The aim is to find the pressure at which the minimum direct gap of Sr2CaWO6 (Fm-3m) reaches 2.93 eV, within 0.01 eV. This is determined by calculations with PBEsol in VASP. The admissible settings for a run are limited to 0, 2, 4, 6 and 8 GPa.

Starting at 0 GPa, the calculation gives 2.84 eV. The value from the first run was too low, and that run already used an extreme setting. So the search can only go one way. 2 GPa comes next and gives 2.87 eV. Drawing a straight line through the two latest results gives about 6.0 GPa for the target. The run is made at 6 GPa, the nearest available setting, and yields 2.91 eV. A straight line through the last two runs reaches the target at about 8.0 GPa. The nearest available setting, 8 GPa, gives 2.93 eV. This satisfies the tolerance. In total the search comprised four runs.